The question for Si12Ge3Sn (R3m) is at which biaxial strain in the (0001) plane its in-plane stress reaches 1.2 GPa, within 0.3 GPa. We answer it with PET-MAD-S 1.6 calculations in UPET. We cannot choose the setting freely, because runs are possible only at -1.5, -0.75, +0.75 and +1.5 %.

We start at +1.5 % and obtain 2.6 GPa. Our current result is too high. We know from physics that more stretching needs more tensile stress. This points to -0.75 % as the next setting, and the calculation gives -1.4 GPa. A straight line through the last two runs reaches the target at about +0.71 %. The nearest setting available is +0.75 %, which gives 1.3 GPa. With this value inside the tolerance, the search is complete after three runs.

The runs described above are listed in the next table in the order in which they were made.

| strain (%) | in-plane stress (GPa) |
|---|---|
| 1.5 | 2.6 |
| -0.75 | -1.4 |
| 0.75 | 1.3 |